## Density of crystals that contain molybdenum: locating a target value

Search among 11 crystals that contain molybdenum for a density of 7.82 g/cm³, within 0.09 g/cm³. Each candidate is calculated separately with r2SCAN+D3(BJ), using VASP.

The mean atomic mass is already known for each candidate and is listed below.

```
candidate,structure,mean atomic mass (u)
TaMoS4,P-6m2,68
W3MoTe2Se2S4,Pm,99
HfMoS4,P-6m2,67
TaMoS4,C2/m,68
W3MoTe5Se3,Pm,127
W3MoTeSe3S4,Pm,95
Mo2Se3S,P-3m1,77
W2Mo2Te5S3,Pm,108
Mo2TeSe3,Imm2,93
W3MoSe4S4,Pm,91
NbMoSe2S2,Cm,68
```

Within crystals that contain molybdenum, earlier results show that candidates with a higher mean atomic mass mostly have a higher density. The next candidate is chosen accordingly. The search begins with Mo2TeSe3, which gives 7.09 g/cm³. Since the value is below the target, we move to a higher mean atomic mass and take W2Mo2Te5S3, whose mean atomic mass is 108 u. The result is 7.78 g/cm³. The tolerance is met, and the search ends with this crystal.